Here we ask which of 15 crystals that contain sulfur comes within 0.0400 Å of a mean nearest-neighbour distance of 1.4569 Å. Calculations with PET-OMAD-S in UPET 0.3.1 are run for one candidate after another.

The table below lists the mean atomic mass of each candidate, which is already known.

```
candidate	structure	mean atomic mass (u)
HfZnCu2S4	I-4	62.40
Mg4TeSe2S	P2/m	51.85
SO2	P4_32_12	21.35
Pb2SeS	C2/m	131.36
K2PtS2	Immm	67.48
La4Te3S	Pm-3m	121.31
Pb4Te2SeS	P4/mmm	149.38
OsAsS	P2_1/c	99.07
Sn2TeS3	R-3m	76.87
PdAsS	P2_13	71.13
ZrTi2PbS6	P4/mmm	58.65
Li3V3SeS5	Cm	34.41
NaBiS2	I4_1/amd	74.02
Zn2SeS	R3m	60.45
InPS4	I-4	45.67
```

When choosing among crystals that contain sulfur, it helps that a higher mean atomic mass has mostly gone with a larger mean nearest-neighbour distance in earlier results for such crystals. We let this guide the search.

The search opens with La4Te3S, whose calculated mean nearest-neighbour distance is 3.1248 Å. Too high. The next candidate should have a lower mean atomic mass, so we pick SO2, with 21.35 u, and get 1.4572 Å. This is the crystal that meets the target, found after two runs.